**Biaxial strain in the (0001) plane required for a given mean nearest-neighbour distance of TaN (WC type)**

The task is to determine the biaxial strain in the (0001) plane at which the mean nearest-neighbour distance of TaN (WC type) reaches 2.1929 Å, within 0.0020 Å. This is addressed by calculations with SCAN in VASP 6.6.1. Only the following settings can be evaluated: -4.5, -3, -1.5 and 0 %.

The search begins at 0 %, which gives 2.2201 Å.

At this stage the result is too high. It is known that stretching a crystal usually moves its atoms apart. The search therefore moves to −3 %, where the value is 2.1935 Å.

This is within the tolerance of the target, and the search ends.